Our question is at what pressure the volume per atom of Th5Sb3 (P6_3/mcm) reaches 29.4 Å³, allowing a tolerance of 0.1 Å³. To answer it, we run calculations with r2SCAN in the unnamed plane-wave code. Only 0, 2, 4 and 8 GPa are available as settings for the runs, and any answer must be chosen from among them.

Our first calculation, at 0 GPa, yields 30.8 Å³. With a value that is too high, we can use what physics tells us to pick the next setting. In this case pressure lowers the volume per atom, which points toward 4 GPa, and that setting gives 29.4 Å³. The result lies within the tolerance, which means the search is finished. Reaching 29.4 Å³ took two runs.